**Share of Se replaced by S required for a specified band gap in ZrHfSe4 (single layer)**

This memo records a search for the share of Se replaced by S at which ZrHfSe4 (single layer) has a band gap of 1.256 eV, within 0.030 eV, using TPSS in VASP. The crystal structures were relaxed beforehand with a different method, PBE. Calculations can be carried out for 0, 37.5, 62.5, 75 and 100 % only, and at no other setting.

Starting at 75 %, the calculation gives 0.957 eV. The result is below the target. A second run at 37.5 % is needed to see which way to go, and it gives 0.739 eV. The result moved away from the target, so the search reverses to 100 %, which gives 1.270 eV. The result meets the target of 1.256 eV within tolerance. The search ends after three runs.